At which share of In replaced by Al does GaIn3Te3Se (Immm) reach a lattice parameter b of 6.03 Å, to within 0.01 Å? This is settled by PBEsol calculations run in GPAW 26.7.0. Available settings for the runs: 0, 33.3, 66.7 and 100 %, and no others.

At 100 %, the first calculation returns 5.74 Å.
Undershoot on run one, taken at the limit of the settings. Moving inward to 66.7 %, the value is 5.84 Å.
A straight line through the last two runs reaches the target near 3 %. The nearest available setting is 0 %, which gives 6.03 Å.
This meets the tolerance. Search finished.

Below is the full list of runs, kept in the order in which they were done.

```
share replaced (%)  b (Å)
100                  5.74
66.7                 5.84
0                    6.03
```